Screening crystals with the rock-salt structure for a target volume per atom

Among 14 crystals with the rock-salt structure, the aim is to find one whose volume per atom is 10.3 Å³, within 0.9 Å³. Each candidate is calculated in turn with BLYP+D3(BJ) using VASP.

The table below gives the mean atomic mass of every candidate, which is known in advance.

| candidate | mean atomic mass (u) |
|---|---|
| InTe | 121 |
| PbSe | 143 |
| SnTe | 123 |
| ZrB | 51 |
| KF | 29 |
| YSb | 105 |
| CoO | 37 |
| WGe | 128 |
| EuS | 92 |
| YSe | 84 |
| SnSe | 99 |
| TiC | 30 |
| NaCl | 29 |
| BaS | 85 |

Earlier results for crystals with the rock-salt structure show that those with a higher mean atomic mass mostly have a larger volume per atom. This guides the choice of the next candidate. For the first candidate, ZrB, the result is 14.3 Å³. To bring the value down, a crystal with a lower mean atomic mass is chosen: TiC, at 30 u. It gives 9.8 Å³. That matches the target of 10.3 Å³, and the search stops with this crystal.